I have 11 crystals that contain lithium to choose from and want one with a formation energy of -0.470 eV/atom, within 0.100 eV/atom. The formation energy is calculated with SevenNet-0 in SevenNet, candidate by candidate. The table shows the mean nearest-neighbour distance of the candidates, taken from earlier calculations.

| candidate | structure | mean nearest-neighbour distance (Å) |
|---|---|---|
| Li2SiO3 | Cmc2_1 | 1.7400 |
| LiScO2 | Pnma | 2.0226 |
| Li2VNiS4 | C2/m | 2.4148 |
| LiBiO2 | R-3m | 2.3827 |
| LiAu | CsCl type | 2.7165 |
| LiCd5O3F5 | R3m | 2.1793 |
| Li2AgF6 | P4_2/mnm | 2.0207 |
| LiLaTi2O6 | Amm2 | 1.9634 |
| LiPd2Bi | Pm-3m | 2.7110 |
| Li2Ga2Se3S | C2 | 2.4040 |
| Li7AgO4 | Cm | 1.9922 |

I choose the next candidate using a trend from earlier results: in crystals that contain lithium, a larger mean nearest-neighbour distance mostly comes with a higher formation energy.

I begin the search with Li2SiO3 and obtain a formation energy of -2.563 eV/atom.

Too low, so the next candidate should have a larger mean nearest-neighbour distance. I pick Li2VNiS4, with 2.4148 Å, which gives -0.850 eV/atom.

That is too low, so I turn to a crystal with a larger mean nearest-neighbour distance: LiPd2Bi, whose mean nearest-neighbour distance is 2.7110 Å. It gives -0.410 eV/atom.

That matches the target of -0.470 eV/atom, and I stop after three runs.